## Crystals of space group I4mm that contain oxygen: identification of a crystal with a specified formation energy

Which of 10 crystals of space group I4mm that contain oxygen has a formation energy of −1.5381 eV/atom within 0.0700 eV/atom? To answer this, the formation energy was calculated candidate by candidate using PBEsol in Quantum ESPRESSO.

The candidates and their volumes per atom, as obtained in earlier calculations, are as follows.

```
candidate      volume per atom (Å³)
TaVO5                        16.948
LaMgScO4                     12.121
TaSbO5                       18.547
BaSrTi2O6                    12.285
Hf2TiSnPb4O12                13.565
BaLaScO4                     14.997
K3NaBr2O                     28.931
HfGeN2O                      15.203
SrLi2TaNbO7                  11.715
BaCaRuO4                     13.577
```

The choice of candidates relied on earlier results for crystals of space group I4mm that contain oxygen, in which the formation energy is mostly higher where the volume per atom is larger.

First, Hf2TiSnPb4O12 was calculated. The result is −2.2578 eV/atom. Since the value falls short of the target, TaSbO5 was taken next because of its larger volume per atom of 18.547 Å³. The result is −1.8967 eV/atom. To raise the result, a candidate with a larger volume per atom was selected: K3NaBr2O, with 28.931 Å³. It gives −1.4924 eV/atom. This crystal meets the criterion, and the search stops here.